Finding a crystal with a target density among crystals of space group P6_3/mmc

Suppose we need a density of 12.5 g/cm³, within 0.4 g/cm³, and have 12 crystals of space group P6_3/mmc to choose from. Using PBE in the unnamed code, we calculate the density of one candidate after another.

The mean atomic mass of every candidate is already known:

```
candidate	mean atomic mass (u)
HfTiSi	84.81
Na2Te	57.86
Cu3Pt2	116.16
Ti2AlN	34.18
Ba3BAsO3	68.21
Pt2Si3	94.88
Sr3BAsO3	49.57
Cs2S	99.29
Ta3AlC2	98.98
Ta6In5	150.89
LiErTa	118.38
Ca3BAsO3	31.75
```

Earlier results for crystals of space group P6_3/mmc show that those with a higher mean atomic mass mostly have a higher density. We use this to guide the choice.

First comes Cs2S: 4.1 g/cm³. Too low. We pick a crystal with a higher mean atomic mass, Ta6In5 (150.89 u), and get 12.5 g/cm³. Ta6In5 gives 12.5 g/cm³, close enough to 12.5 g/cm³, so the search ends here after two runs.